### Finding the biaxial strain in the (100) plane that gives W2Mo2SeS7 (Cm) a chosen volume per atom

Our task concerns W2Mo2SeS7 (Cm). We look for the biaxial strain in the (100) plane at which its volume per atom is 18.043 Å³, within 0.060 Å³. The calculations use PBE+D3(BJ) and run in GPAW. Only the following settings can be chosen for a run: 0, +1, +2 and +3 %.

We begin at 0 %. The first run gives 17.631 Å³. The current value is too low. Here the physics helps, since stretching a crystal usually gives it more volume. The next setting is therefore +1 %. It gives 17.924 Å³.

We moved in the right direction, but not far enough. The next run is further on, at +3 %. It gives 18.521 Å³. One result is above the target and one is below. They come from +1 % and +3 %. So we run at +2 %, between them, and obtain 18.221 Å³. The search ends without a match. The target is 18.043 Å³. It lies between the results for +1 % and +2 %, which are neighbouring settings. Neither result is within the tolerance. +1 % comes closest, with 17.924 Å³. By linear interpolation, the target would be reached at about +1.4 %.